Calculations with GLLB-SC in GPAW serve to locate the strain along [111] under uniaxial stress at which AlIn3P4 (P-43m) reaches a band gap of 2.21 eV, within 0.01 eV. Relaxation of the crystal structures had been done beforehand with r2SCAN. The available settings were limited to -3, -2, -1 and 0 %.

With the setting at 0 %, the first result is 2.29 eV. A value above the target came from the very first run, which used an extreme setting. Only the settings on the opposite side are left, and -2 % is tried next, giving 2.21 eV. With this value inside the tolerance, the search stops after two runs.